This entry records a search for the share of Bi replaced by Sb at which Bi8Te3Se3 (C2/m) has a mean nearest-neighbour distance of 2.9774 Å, to within 0.0020 Å. All runs use PBE in VASP 6.6.1. Only the settings 0, 37.5, 50, 87.5 and 100 % were available for the calculations.

The series began at 50 %, with a result of 2.9713 Å.

The value falls short of the target, and one run alone does not indicate the direction. A second run at 87.5 % gave 2.9321 Å.

Since the previous step led away from the target, 37.5 % was tried on the other side. The result was 2.9767 Å.

The result agrees with the target of 2.9774 Å within the tolerance, so no further runs are needed. The search took three runs.

For reference, all runs are collected in the following table in chronological order.

| share replaced (%) | mean nearest-neighbour distance (Å) |
|---|---|
| 50 | 2.9713 |
| 87.5 | 2.9321 |
| 37.5 | 2.9767 |